Finding the biaxial strain in the (10-10) plane that sets the density of ZnCuSeS (P3m1)

We ask at which biaxial strain in the (10-10) plane the density of ZnCuSeS (P3m1) reaches 4.82 g/cm³, within 0.01 g/cm³. SevenNet-l3i5 calculations in SevenNet answer this. Calculations are available only at -2, -1, 0, +1 and +2 %.

A first run at 0 % yields 4.89 g/cm³. Because stretching a crystal usually lowers its density, a result that is too high points to +1 %. That setting gives 4.85 g/cm³. Drawing a straight line through the last two results points to about +1.7 %. At the nearest setting, +2 %, the result is 4.81 g/cm³. This value is close enough to 4.82 g/cm³. The search is complete after three runs.

The table below lists all runs in the order in which they were made.

| strain (%) | density (g/cm³) |
|---|---|
| 0 | 4.89 |
| 1 | 4.85 |
| 2 | 4.81 |